**Setting the mean nearest-neighbour distance of MnSnO3 (R-3) by varying the biaxial strain in the (0001) plane**

The task is to find the biaxial strain in the (0001) plane at which MnSnO3 (R-3) has a mean nearest-neighbour distance of 2.0401 Å, to within 0.0030 Å. Each run uses PBEsol in Quantum ESPRESSO 7.5. Runs can only be done at -3, -1.5, 0, +1.5 and +3 %. Nothing in between is available.

At 0 %, the first calculation yields 2.0649 Å. So far the result is too high. It is known that stretching a crystal usually moves its atoms apart. This points to -3 % as the next setting, and it gives 2.0413 Å. That is close enough to the target of 2.0401 Å, so the search stops here after two runs.